# Screening gallium-doped crystals for a target maximum gap near the Fermi level

This page tracks a search through 14 gallium-doped crystals for a maximum gap near the Fermi level of 1.894 eV within 0.070 eV, with each candidate calculated separately in GPAW 26.7.0 at the r2SCAN level. Earlier calculations already give the change in volume per atom of each candidate, as listed in the table below.

| candidate | crystal structure | defect | change in volume (%) |
|---|---|---|---|
| Cd4Se3S | P-43m | Ga-doped, cell of 32 atoms | -0.21 |
| AlF3 | R-3c | Ga-doped, cell of 32 atoms | 1.18 |
| Si3Sn | P-4m2 | Ga-doped, cell of 32 atoms | -1.36 |
| Ru4Si3Ge | R3 | Ga-doped, cell of 32 atoms | -0.12 |
| SiSn | zinc blende | Ga-doped, cell of 32 atoms | -1.36 |
| ZnCdSe2 | P3m1 | Ga-doped, cell of 32 atoms | 1.35 |
| Si7Sn | P-4m2 | Ga-doped, cell of 32 atoms | 0.49 |
| Si2GeSn | R3m | Ga-doped, cell of 28 atoms | -1.72 |
| GeTe | R3m | Ga-doped, cell of 32 atoms | -0.64 |
| SiGe5 | C2/m | Ga-doped, cell of 24 atoms | 0.17 |
| ZnTe | zinc blende | Ga-doped, cell of 32 atoms | 1.36 |
| Si5Ge6Sn | Pm | Ga-doped, cell of 24 atoms | 0.51 |
| Si5Ge7 | P3m1 | Ga-doped, cell of 36 atoms | 0.42 |
| Si7Ge | Pm | Ga-doped, cell of 32 atoms | 0.08 |

To pick candidates, we rely on what earlier results for gallium-doped crystals show: those with a larger change in volume per atom mostly also have a larger maximum gap near the Fermi level. The search begins with Ga-doped Si5Ge7, at 0.388 eV. Below target. The next choice is Ga-doped AlF3, with a larger change in volume per atom of 1.18 %. Its result is 8.170 eV. Fitting a straight line through the two most recent results gives a change in volume per atom of about 0.57 %, and the nearest remaining candidate, Ga-doped Si5Ge6Sn at 0.51 %, yields 0.484 eV. The search ends here without a match. Going by the results so far and the rule that guided the search, the crystal we are after should have a change in volume per atom between 0.51 % and 1.18 %, but none of the candidates we have not yet tried falls in that range. The closest result came from Ga-doped Si5Ge6Sn, at 0.484 eV.